Tuning the density of ZnCu2SnO4 (P4mm) by pressure

The question is which pressure brings the density of ZnCu2SnO4 (P4mm) to 6.06 g/cm³, within 0.03 g/cm³. It is answered with r2SCAN+D3(BJ) in VASP. The data set covers 0, 1, 2, 3 and 4 GPa and no other settings.

The first run, at 3 GPa, gives 6.17 g/cm³.
Because pressure raises the density, a value that is too high calls for a move to 1 GPa. The run with 1 GPa gives 5.89 g/cm³.
A straight line through the last two runs reaches the target at about 2.2 GPa. The nearest available setting is 2 GPa. It gives 6.04 g/cm³.
The target is met within the tolerance. The search ends after three runs.

All runs from this search are listed below in the order they were made.

| pressure (GPa) | density (g/cm³) |
|---|---|
| 3 | 6.17 |
| 1 | 5.89 |
| 2 | 6.04 |